Search over biaxial strain in the (001) plane for a chosen Drude plasma energy of Pt (fcc)

This search sought the biaxial strain in the (001) plane giving Pt (fcc) a Drude plasma energy of 8.809 eV, within 0.003 eV. All runs used PBEsol with the unnamed code. Runs were possible only at -1.2, 0, +1.2 and +2.4 %.

The search started at 0 %, which gave 8.881 eV. One run above the target left the direction open, so the next was made at +1.2 %. It gave 8.810 eV. That met the target of 8.809 eV within the tolerance, which closed the search.